Which pressure gives BeTe (zinc blende) the wanted minimum direct gap

I want to know at which pressure the minimum direct gap of BeTe (zinc blende) reaches 5.02 eV, within 0.01 eV. I answer this with PBE0@PBE calculations in GPAW. Before these calculations I relaxed the structures with PBEsol. The available runs cover 0, 2, 4 and 6 GPa and nothing in between.

At 0 GPa the result is 5.12 eV. My first run used a setting at one end of the available range, and the value came out too high. That left only the settings on one side. I ran 2 GPa next, and it gave 5.09 eV.

From a straight line through the last two runs I expect the target near 6.7 GPa, so I go to 6 GPa, the closest available. The result is 5.02 eV. That is within the tolerance, so I ended the search here after three runs.

I list the runs below in the same order as I carried them out.

<table>
<tr><th>pressure (GPa)</th><th>minimum direct gap (eV)</th></tr>
<tr><td>0</td><td>5.12</td></tr>
<tr><td>2</td><td>5.09</td></tr>
<tr><td>6</td><td>5.02</td></tr>
</table>